Here we search among 11 crystals of space group P3_121 that contain oxygen for a mean nearest-neighbour distance of 1.817 Å. A result within 0.020 Å counts as a match. We calculate the candidates one after another with PET-OMAD-S in UPET. Before we start, it helps to look at the known mean atomic mass of each candidate, listed below.

\begin{tabular}{lr}
\hline
candidate & mean atomic mass (u) \\
\hline
Ga2O3 & 37.49 \\
SnO2 & 50.24 \\
BPO4 & 17.63 \\
AlPO4 & 20.33 \\
B2O3 & 13.92 \\
SiO2 & 20.03 \\
Al2O3 & 20.39 \\
GaPO4 & 27.45 \\
GeO2 & 34.88 \\
HfO2 & 70.16 \\
TiO2 & 26.62 \\
\hline
\end{tabular}

When we choose among the candidates, a pattern from earlier results helps. In crystals of space group P3_121 that contain oxygen, those with a higher mean atomic mass mostly also have a larger mean nearest-neighbour distance.

Our first choice is GaPO4, and the calculation gives 1.593 Å. Since the value is too low, a crystal with a higher mean atomic mass is chosen next. This is SnO2, with 50.24 u, and it gives 1.955 Å. The last two results define a straight line, and that line meets the target at a mean atomic mass of about 41.55 u. Of the remaining candidates, Ga2O3, with 37.49 u, is the best match. It gives 1.812 Å. This falls within the tolerance, so the search is complete after three runs, and this crystal is our answer.